**Screening crystals that contain zirconium by minimum direct gap**

The question is which of 9 crystals that contain zirconium has a minimum direct gap of 1.06 eV, to within 0.10 eV. We answer it with HSE03 calculations in the unnamed plane-wave code, one candidate at a time. Before these calculations, the crystal structures are relaxed with r2SCAN. Each candidate's mean atomic mass, known in advance, appears in the table below.

| candidate | structure | mean atomic mass (u) |
|---|---|---|
| Ba3Zr2S7 | I4/mmm | 68.2 |
| Zr2Pb3O7 | I4/mmm | 76.3 |
| ZrTiCo2Bi2 | P-4m2 | 112.5 |
| BaNaZrBiO6 | F-43m | 55.7 |
| LaZrAlPbO6 | F-43m | 56.0 |
| Sr2ZrHfO6 | P4/mmm | 54.1 |
| ZrTiCo2P2 | P-4m2 | 53.2 |
| ZrTiCo2Sb2 | P-4m2 | 83.4 |
| ZrTiCo2As2 | P-4m2 | 67.8 |

The choice follows a trend from earlier results for crystals that contain zirconium: those with a higher mean atomic mass mostly show a smaller minimum direct gap.

The first candidate, ZrTiCo2As2, gives 1.59 eV. To bring the value down, we select Zr2Pb3O7, whose mean atomic mass of 76.3 u is higher, and obtain 2.87 eV. For Zr2Pb3O7, the value departs from the target instead of approaching it, so mean atomic mass only partly guides the choice. We proceed with further candidates. Being above the target, this points to a crystal with a higher mean atomic mass, and ZrTiCo2Bi2, at 112.5 u, yields 1.07 eV. With this result, the search finds the crystal that matches the target of 1.06 eV.